## Which biaxial strain in the (001) plane gives Ge4Pb (I-4m2) the required volume per atom

The task is to find the biaxial strain in the (001) plane at which the volume per atom of Ge4Pb (I-4m2) reaches 28.2 Å³, within 0.1 Å³. SevenNet-l3i5 calculations in SevenNet provide the answer. The setup permits calculations at 0, +1.2, +2.4 and +3.6 % and at no other settings.

A first calculation at 0 % returns 27.3 Å³. The current result is too low, and stretching a crystal usually gives it more volume. The search therefore tries +1.2 % next and obtains 27.6 Å³. A straight line through the last two runs reaches the target at about +3.6 %. The nearest available setting is +3.6 %, which gives 28.2 Å³. This is close enough to 28.2 Å³ to meet the tolerance, so no further runs follow.